This search addresses the biaxial strain in its plane at which CaPb3I8 (single layer) attains a maximum zone-centre phonon frequency without LO shift of 152.1 cm⁻¹ (tolerance 0.6 cm⁻¹), using the unnamed plane-wave code at the PBE level. The accessible settings were limited to 0, +0.75, +1.5 and +3 %, and no intermediate values were considered.

The first run, at 0 %, gives 163.9 cm⁻¹. The value from the first run at an extreme setting was found to be too high, which left settings on one side only. +1.5 % was taken next and gave 157.8 cm⁻¹.

The target is estimated at roughly +2.90 % by a straight line through the last two points. The calculation is performed at the nearest available setting, +3 %, giving 152.4 cm⁻¹. The result falls within the tolerance, and the search was terminated at this point.